Which of 15 crystals of four elements has an elastic constant C11 of 228.32 GPa, within 10.00 GPa? To find out, I calculated the elastic constant C11 with PBEsol in VASP 6.6.1 for one candidate after another. From earlier calculations I already have the formation energy of every candidate. They are listed here:

| candidate | structure | formation energy (eV/atom) |
|---|---|---|
| Al2Ga3SbAs4 | R3m | -0.274 |
| Cu2HgSiS4 | I-42m | -0.440 |
| Mg2TiSnO6 | R3 | -2.613 |
| Mg3Be2Se4S | I-4m2 | -1.018 |
| Ti2SnPbO6 | P4mm | -2.405 |
| NaTi2BiO6 | P4/mmm | -2.491 |
| Li2InPTe | P4/mmm | -0.483 |
| GaIn2As2P | P3m1 | -0.226 |
| LuNi2B2C | I4/mmm | -0.536 |
| K2NbSbO6 | Fm-3m | -2.168 |
| Sc2AlGaN4 | P4/mmm | -1.305 |
| Hf2MoC2N | I4mm | -0.988 |
| BaSrZr2O6 | P4/mmm | -3.380 |
| SrGe2PbO6 | Fm-3m | -1.903 |
| LiAgGeN2 | P-4m2 | 0.106 |

In my earlier results for crystals of four elements, those with a higher formation energy mostly have a lower elastic constant C11. I used this to guide the choice, but only within crystals of four elements.

For the first candidate, Mg2TiSnO6, I obtained 298.46 GPa. The value lies above the target, so I went on to SrGe2PbO6, whose formation energy is higher (-1.903 eV/atom). It gave 295.36 GPa. The result was above the target, so the next run was Sc2AlGaN4, with its higher formation energy of -1.305 eV/atom. It gave 461.29 GPa. Sc2AlGaN4 did not follow the rule of thumb: its result moved away from the target. So the formation energy is only part of the picture, and the search continued. To bring the value down, I turned to a crystal with a higher formation energy. That was LiAgGeN2, at 0.106 eV/atom, which gave 222.14 GPa. With this result within the tolerance, the search is over after four runs, and this is the crystal I was after.